The question is at which biaxial strain in the (0001) plane the density of Zn5Hg3S8 (P3m1) reaches 5.248 g/cm³, within 0.010 g/cm³. It is answered by calculations with MACE-MPA-0 in MACE. At settings other than 0, +1, +2 and +3 %, no runs could be done.

The calculation at 0 % serves as a starting point and gives 5.439 g/cm³. It is known that stretching a crystal usually lowers its density. With the current value too high, the search therefore moves to +2 %, where the result is 5.294 g/cm³.

By a linear estimate based on the last two runs, the target lies at about +2.6 %. The next run is therefore at +3 %, with the result 5.223 g/cm³. No available setting meets the tolerance. The target of 5.248 g/cm³ lies between the results for the neighbouring settings +2 % and +3 %, of which +3 % comes closer, at 5.223 g/cm³. A straight line through the two results reaches the target near +2.6 %.